### Selecting a crystal from crystals of space group C2 by its minimum direct gap

A minimum direct gap of 3.0 eV, within 0.1 eV, is the target. The 11 candidates are crystals of space group C2, and each is calculated individually with r2SCAN+D3(BJ) in VASP. The volume per atom of each candidate is known from earlier calculations. The following table lists these values.

| candidate | volume per atom (Å³) |
|---|---|
| K2Hg3Sn2S8 | 27.333 |
| TeSeO6 | 12.460 |
| B2AsN | 14.415 |
| NaSbP2Se6 | 26.497 |
| BiSbTe2Se | 32.398 |
| K2Hg3Pb2S8 | 28.190 |
| AgSbP2Se6 | 25.614 |
| K2Hg3Ge2S8 | 25.701 |
| Si2CO6 | 10.165 |
| TiZnAs2S8 | 22.331 |
| AuSbP2Se6 | 25.511 |

For crystals of space group C2, earlier results link volume per atom and minimum direct gap. Those with a larger volume per atom mostly have a smaller minimum direct gap. This relation guides the choice. The search starts with AuSbP2Se6, which gives 1.4 eV. Being below the target, this calls for a candidate with a smaller volume per atom. TiZnAs2S8, at 22.331 Å³, gives 0.6 eV. Contrary to expectation, TiZnAs2S8 lies further from the target. This shows that the volume per atom alone does not decide the outcome. Since the result is too low, TeSeO6 is chosen next for its smaller volume per atom of 12.460 Å³. It yields 3.0 eV. The target was 3.0 eV, and this result lies within the tolerance. This crystal is therefore the one that was sought.